**Screening sheets that contain bismuth by ionisation energy**

We search 13 sheets that contain bismuth for an ionisation energy of 5.11 eV within 0.06 eV, computing one candidate at a time with LDA in CP2K 2026.2. Previous calculations supply the mean nearest-neighbour distance of all candidates, listed below.

```
candidate,form,mean nearest-neighbour distance (Å)
BiSbTe2Se,single layer,2.95
Bi2Te3,single layer,3.07
SnBi2Te4,single layer,3.06
YBiI6,single layer,2.99
Bi4Te3S3,single layer,2.89
Bi3SbTeSe5,single layer,2.85
BiBrO,single layer,2.60
Bi3SbTe4Se2,single layer,2.92
Bi2Sb2Te5S,single layer,2.96
PbBi2Te4,2 layers,3.09
GeBi2Te4,2 layers,3.00
Bi2Te2Se,single layer,3.02
BiSbSeS2,single layer,2.73
```

The choice follows a trend from earlier results for sheets that contain bismuth. Where the mean nearest-neighbour distance is larger, the ionisation energy is mostly lower. You start with YBiI6, which gives 6.61 eV. That is too high, so the next candidate has a larger mean nearest-neighbour distance: PbBi2Te4, with 3.09 Å. It gives 5.12 eV. The value is close enough to 5.11 eV, so this crystal is the answer.